The goal is a crystal with an effective hole mass of 4.2 mₑ, within 0.1 mₑ, from a pool of 8 crystals that contain molybdenum. Calculations with optB88-vdW, run in SIESTA 5.4.2, check the candidates one by one. The table shows the band gap for every candidate, taken from earlier calculations.

```json
[
  {"candidate": "WMoO4", "structure": "P-6m2", "band gap (eV)": 0.430},
  {"candidate": "MoTe2", "structure": "P6_3/mmc", "band gap (eV)": 0.708},
  {"candidate": "Na4WMoO8", "structure": "F-43m", "band gap (eV)": 4.219},
  {"candidate": "CrMoO6", "structure": "Amm2", "band gap (eV)": 1.466},
  {"candidate": "WMoS4", "structure": "P-6m2", "band gap (eV)": 0.889},
  {"candidate": "Li2MoGeO6", "structure": "R-3", "band gap (eV)": 2.031},
  {"candidate": "WMoTe4", "structure": "Cc", "band gap (eV)": 0.823},
  {"candidate": "WMo3S8", "structure": "P-6m2", "band gap (eV)": 0.873}
]
```

A pattern from earlier results for crystals that contain molybdenum helps here: those whose band gap is larger mostly have an effective hole mass that is larger.

The search starts with WMo3S8, whose effective hole mass turns out to be 0.8 mₑ.

The result is too low. Aiming higher, we pick a candidate with a larger band gap, namely Na4WMoO8 with 4.219 eV, and obtain 4.2 mₑ.

That matches the target of 4.2 mₑ within the tolerance, so the search ends with this crystal.